### Biaxial strain in the (001) plane as a route to a target mean nearest-neighbour distance in Sr2ZnN2 (I4/mmm)

For Sr2ZnN2 (I4/mmm), the aim is a mean nearest-neighbour distance of 2.091 Å, within 0.001 Å, and the biaxial strain in the (001) plane needed for it is sought through calculations with PBEsol in VASP. Runs could be performed at 0, +0.75, +1.5 and +2.25 % and at no other settings.

A first calculation at 0 % gives 2.102 Å. With the first run placed at the extreme end of the range and its result too high, the search could only move in one direction. +0.75 % was therefore tried next, giving 2.096 Å. Drawing a straight line through the last two results puts the target near +1.38 %, so the next run is at +1.5 %, the closest setting available. It gives 2.091 Å. That result is within the tolerance, and no further runs were needed.